The search covers 8 crystals that contain indium, looking for an effective electron mass of 0.35 mₑ with a tolerance of 0.01 mₑ. Each candidate is calculated separately with AM05 in Quantum ESPRESSO 7.5. Structural relaxation preceded these calculations and used PBEsol. The table below lists the minimum direct gap of every candidate, taken from earlier calculations.

| candidate | structure | minimum direct gap (eV) |
|---|---|---|
| ScInO3 | R3c | 2.85 |
| Sc2GaInO6 | R3 | 3.42 |
| In4AsP3 | Cm | 0.31 |
| Al2GaInN4 | P-42m | 1.85 |
| AlInAsP | R3m | 0.76 |
| Y2GaInO6 | R3 | 3.02 |
| Al2GaInN4 | P4/mmm | 2.25 |
| AlInS3 | P6_3/mmc | 1.18 |

Earlier results show a trend among crystals that contain indium: the minimum direct gap and the effective electron mass mostly rise together, so a larger minimum direct gap points to a larger effective electron mass. The candidates are chosen accordingly.

The first candidate is In4AsP3, with an effective electron mass of 0.03 mₑ. With the result below the target, the search moves to a larger minimum direct gap and takes Y2GaInO6 (3.02 eV), which gives 0.35 mₑ. With this result the crystal sought is found, and no further candidates are examined.